Which of 13 crystals that contain rubidium has a maximum zone-centre phonon frequency without LO shift of 223 cm⁻¹, to within 20 cm⁻¹? To answer this, the maximum zone-centre phonon frequency without LO shift is calculated for one candidate at a time, with PBE in GPAW.

For each candidate, the mean nearest-neighbour distance is already known from previous calculations. These values are collected below.

```
candidate          structure  mean nearest-neighbour distance (Å)
RbCuTe                P4/nmm                               3.0256
CsRb3H2Br2            I4/mmm                               3.3767
RbTl2Bi              Heusler                               3.5905
RbPbI3      cubic perovskite                               3.4570
RbCdCl3     cubic perovskite                               2.8528
CsRbGa2S4                 C2                               2.6519
Rb2K2Se3S3                Cm                               2.6876
CsRb3Br2F2            I4/mmm                               3.2915
RbGeIBr2              P4/mmm                               3.0515
RbIO4                  F-43m                               2.1183
Rb2NaFeF6              Fm-3m                               2.2306
RbInTe2               I4/mcm                               3.0804
RbCd2AsS               I-4m2                               2.6948
```

Among crystals that contain rubidium, a larger mean nearest-neighbour distance has mostly gone together with a lower maximum zone-centre phonon frequency without LO shift in earlier results, and this is used to choose among the candidates.

For the first candidate, CsRb3Br2F2, the maximum zone-centre phonon frequency without LO shift comes out at 128 cm⁻¹.

Since the value falls short of the target, the next candidate should have a smaller mean nearest-neighbour distance. This is RbGeIBr2, at 3.0515 Å, which yields 71 cm⁻¹.

With RbGeIBr2 the value moved in the wrong direction, which shows that mean nearest-neighbour distance does not decide everything. The search continues. As the result lies below the target, the next choice is RbCd2AsS, with a smaller mean nearest-neighbour distance of 2.6948 Å. It gives 286 cm⁻¹.

The last two results, taken on a straight line, point to a mean nearest-neighbour distance of about 2.7993 Å. We therefore take RbCdCl3, whose mean nearest-neighbour distance of 2.8528 Å is nearest, and obtain 222 cm⁻¹.

That matches the target, 223 cm⁻¹, and the search ends here.